This entry records a search among 11 crystals of space group R-3m for an effective electron mass of 1.13 mₑ, within 0.04 mₑ. I run rSCAN in VASP 6.6.1 for one candidate at a time.

Earlier calculations give the following band gap for the candidates:

```
candidate  band gap (eV)
K2MgC2O6            4.77
LiSbTe2             0.96
RbTaN2              1.31
AgHF2               1.91
Ba2AsCl             1.36
ZrHfO4              3.96
Ge3Sn3N8            0.93
KLaS2               3.00
KLaTe2              1.97
HgPbS2              0.31
NaTaN2              1.60
```

Among crystals of space group R-3m, a larger band gap has mostly gone with a larger effective electron mass in earlier results, so I let that guide which candidate to try. For LiSbTe2, the first candidate, I get 0.17 mₑ. The result is too low. Next is K2MgC2O6, whose band gap is larger at 4.77 eV, and it gives 1.12 mₑ. K2MgC2O6 meets the target with 1.12 mₑ, after two runs.